What pressure gives TiSiC2 (P3m1) the lattice parameter a we are after

We set out to find which pressure gives TiSiC2 (P3m1) a lattice parameter a of 3.1152 Å, within 0.0030 Å, by calculating with PET-MAD-S 1.6 in UPET. Any answer has to come from a short list, since runs are available at 0, 3, 6, 9 and 12 GPa and nowhere in between.

The opening run is made at 0 GPa and returns 3.1778 Å. At this point the value is too high. It is well established that pressure usually shortens the lattice parameters, so 3 GPa is the sensible next step. It gives 3.1610 Å. On a straight line through the last two points, the target falls at about 11.2 GPa. The closest setting we can use is 12 GPa, and it yields 3.1170 Å. Close enough to the target of 3.1152 Å, that result ends the search.